One at a time, 10 crystals of space group I-4m2 are calculated with PET-OMAD-S in UPET until one shows an elastic constant C11 of 183.43 GPa, within 10.00 GPa.

Earlier calculations provide the volume per atom for every candidate, as collected in the following table.

\begin{tabular}{lr}
\hline
candidate & volume per atom (Å³) \\
\hline
Ga2InP3 & 21.799 \\
Ga2InAs3 & 24.501 \\
Si3GeC2 & 13.195 \\
Ga2InSb3 & 30.476 \\
Cd5Te2SeS2 & 28.962 \\
AlGa4Sb5 & 28.638 \\
Zn2HgTe2Se & 28.055 \\
AlIn2SbAs2 & 28.242 \\
HfMoN & 13.163 \\
VWC & 11.634 \\
\hline
\end{tabular}

For crystals of space group I-4m2, earlier results indicate that the elastic constant C11 is mostly lower where the volume per atom is larger. The search uses this as a guide. The first candidate is Ga2InAs3, and its elastic constant C11 comes out as 106.83 GPa. Too low a result calls for a smaller volume per atom, and Ga2InP3, with 21.799 Å³, gives 129.30 GPa. A straight line through the last two results puts the target at a volume per atom of about 15.290 Å³. Of those left, Si3GeC2 comes nearest (13.195 Å³), and it gives 221.92 GPa. Taken together, the results so far and the rule guiding the search place the sought crystal at a volume per atom between 13.195 Å³ and 21.799 Å³. None of the candidates not yet computed falls in that range, so the search closes after three runs without a match. The nearest value came from Si3GeC2, at 221.92 GPa.